### Adjusting biaxial strain in the (0001) plane to reach a target strain normal to the plane in Ta2C (CdI2 type)

For Ta2C (CdI2 type), the biaxial strain in the (0001) plane is varied until the strain normal to the plane comes to 1.12 % within 0.10 %, with each run calculated by PBEsol in GPAW. The available settings are -2, -1, +1 and +2 %, and runs at settings in between are not possible.

At -1 %, the first result is 0.58 %. So far the result is too low. It is known that a crystal that is stretched in a plane usually gets thinner across it. Following this, the search moves to -2 % and obtains 1.18 %.

With this result inside the tolerance, no further runs are needed. An interpolation between the runs gives about -1.90 % for exactly 1.12 %.